Using SevenNet-0 in SevenNet 0.13.0, we look for the strain along [001] under uniaxial stress that gives YAlO3 (Imma) a mean nearest-neighbour distance of 1.9735 Å, within 0.0007 Å. Only a discrete set of settings can be examined here, namely -0.75, 0, +0.75 and +1.5 %.

We begin at 0 % and obtain 1.9780 Å.

It helps here to recall that stretching a crystal usually moves its atoms apart. The value obtained so far is too high, so the next run uses -0.75 %, on the side this indicates, and yields 1.9739 Å.

With this result inside the tolerance, the search is complete. It took two runs.